Sodium-doped crystals that contain carbon screened for a target change in volume per atom

This entry records the search for a crystal, among 8 sodium-doped crystals that contain carbon, with a change in volume per atom of 0.7 %, within 0.1 %. The change in volume per atom is calculated with PET-OMat-S in UPET 0.3.1, one candidate at a time.

For each candidate, the distance to the site's neighbours is available from earlier work and appears in the table below.

```
candidate  crystal structure                      defect  mean distance to neighbours (Å)
HfTi2CN2                P3m1  Na-doped, cell of 24 atoms                            2.319
ZrHfCN                   R3m  Na-doped, cell of 28 atoms                            2.415
HfMoCN                  P3m1  Na-doped, cell of 36 atoms                            2.397
HfTi3C3N                 R3m  Na-doped, cell of 32 atoms                            2.326
TaC                rock salt  Na-doped, cell of 54 atoms                            2.314
HfNb2CN2               P-3m1  Na-doped, cell of 24 atoms                            2.319
HfC                rock salt  Na-doped, cell of 32 atoms                            2.439
Zr3HfC3N                 R3m  Na-doped, cell of 32 atoms                            2.422
```

Earlier results for sodium-doped crystals that contain carbon show that those with a larger distance to the site's neighbours mostly have a larger change in volume per atom. This trend guides the choice of the next candidate.

1. The first candidate is Na-doped Zr3HfC3N, whose change in volume per atom comes out as 0.5 %.
2. This lies below the target. With its larger distance to the site's neighbours of 2.439 Å, Na-doped HfC is calculated next and gives 0.7 %.

This lies within the tolerance around the target of 0.7 %, so this crystal is the one sought. The search required two runs.